Search over 13 crystals of space group Cm for a density of 5.443 g/cm³ within 0.100 g/cm³. Method: PBE+D3 in CP2K, one candidate per run.

Each candidate's mean atomic mass is known beforehand and given below.

| candidate | mean atomic mass (u) |
|---|---|
| Ga3In3Sb5As | 103 |
| Cd3Te2Se | 112 |
| Bi6Te4Se3S2 | 138 |
| Bi3SbTe3Se3 | 137 |
| Zn3CdHg2O6 | 67 |
| Si7Ge3C4 | 33 |
| LuGa3O6 | 48 |
| Ba3SrHg2Bi4 | 174 |
| MgZn3S4 | 44 |
| GaIn4Sb3AsP | 100 |
| Al3In5Sb4As2P2 | 85 |
| LiGaSeS | 47 |
| GaIn4Sb3As2 | 104 |

For crystals of space group Cm, earlier results link a higher mean atomic mass mostly to a higher density. The next candidate is picked accordingly. Bi6Te4Se3S2 comes first and yields 7.354 g/cm³. Too high, hence Al3In5Sb4As2P2, with mean atomic mass 85 u, which is lower. It gives 4.833 g/cm³. A linear estimate places the target near a mean atomic mass of 98 u. Of the remaining candidates, GaIn4Sb3AsP (100 u) is closest and yields 5.333 g/cm³. The last two results, joined by a straight line, point to a mean atomic mass near 103 u. Ga3In3Sb5As, at 103 u, comes nearest and gives 5.422 g/cm³. The result meets 5.443 g/cm³ within the tolerance, and this crystal is the one looked for.